Goal: find which of 10 crystals of three elements has a maximum zone-centre phonon frequency without LO shift of 541.1 cm⁻¹, within 30.0 cm⁻¹. Candidates are calculated one at a time with PBE in VASP 6.6.1. The bulk modulus of each candidate is known from earlier calculations:

\begin{tabular}{lrr}
\hline
candidate & structure & bulk modulus (GPa) \\
\hline
TiGeO4 & F-43m & 97.1 \\
Ge2PbS3 & P-3m1 & 58.8 \\
Al3As2P & Imm2 & 72.3 \\
Sr3Se2S & P-6m2 & 42.7 \\
HgZnTe2 & R3m & 37.8 \\
AlGa4P5 & I-4m2 & 78.0 \\
Tl3BrCl2 & P-6m2 & 17.3 \\
YGa2N3 & P-3m1 & 176.1 \\
AlBN2 & P-4m2 & 257.5 \\
Ca3PI3 & Pm-3m & 31.3 \\
\hline
\end{tabular}

Earlier results for crystals of three elements show that those with a higher bulk modulus mostly have a higher maximum zone-centre phonon frequency without LO shift. This guides the choice. HgZnTe2 comes first and gives 161.7 cm⁻¹. This is too low, so next is a crystal with a higher bulk modulus: TiGeO4, with 97.1 GPa. It gives 994.0 cm⁻¹. A straight line through the last two results meets the target at a bulk modulus of about 64.8 GPa, so we calculate Ge2PbS3, the nearest remaining at 58.8 GPa, and get 241.4 cm⁻¹. A straight line through the last two results puts the target at a bulk modulus of about 74.1 GPa. Of the remaining candidates, Al3As2P comes nearest (72.3 GPa) and gives 407.9 cm⁻¹. Below target. The next candidate, AlGa4P5, has a higher bulk modulus of 78.0 GPa and gives 444.8 cm⁻¹. With all five runs done, the search has not reached its target of 541.1 cm⁻¹. The bulk modulus sought should fall between 78.0 GPa and 97.1 GPa, as the results and the search rule indicate, but the untried candidates all lie outside that range. The closest value, 444.8 cm⁻¹, belongs to AlGa4P5.